The target is a maximum zone-centre phonon frequency without LO shift of 343.5 cm⁻¹ for TiAl (P4/mmm), with a tolerance of 2.0 cm⁻¹. The setting varied is pressure, and each point is calculated with PBE in Quantum ESPRESSO. Only 0, 3, 6 and 9 GPa can be used as settings for the runs.

We start at 0 GPa and obtain 302.6 cm⁻¹. Too low a value from the first run, made at the outermost setting, leaves one side to search. Running 3 GPa next yields 317.4 cm⁻¹. A straight line through the last two results puts the target near 8.3 GPa. We run the nearest available setting, 9 GPa, and get 344.3 cm⁻¹. The tolerance is met, and the search concludes.